## A search over crystals of space group P3m1 that contain iodine for a given mean nearest-neighbour distance

Calculations with rev-vdW-DF2 in VASP are used to identify which of 13 crystals of space group P3m1 that contain iodine has a mean nearest-neighbour distance of 2.53 Å, to within 0.03 Å. They are done one candidate at a time.

The candidates and their known mean atomic mass are as follows.

```
candidate,mean atomic mass (u)
AuBIN,87
Ge3SnI8,113
GaInSbI,108
Ag2PbPI,116
Pb3As4P2I4,115
Ag2PbSbI,134
CoNiPI,69
TaInPI,113
Cr2PI,65
Ca3SnI8,105
In4IN,100
SiAsI,77
CoNiSbI,92
```

In earlier results for crystals of space group P3m1 that contain iodine, the mean atomic mass and the mean nearest-neighbour distance mostly rise together: a higher mean atomic mass goes with a larger mean nearest-neighbour distance. This is used to select the next candidate.

Starting with Ge3SnI8, the mean nearest-neighbour distance is found to be 3.07 Å.

Too high. We move to a lower mean atomic mass and take AuBIN, whose mean atomic mass is 87 u. The result is 1.88 Å.

According to a straight line through the last two points, the target lies at a mean atomic mass of about 101 u. The remaining candidate closest to this is In4IN (100 u), giving 2.85 Å.

A linear estimate from the last two results suggests a mean atomic mass of about 96 u. The closest remaining candidate is CoNiSbI, at 92 u, which yields 2.54 Å.

This agrees with the target of 2.53 Å within the tolerance, which identifies the crystal sought after four runs.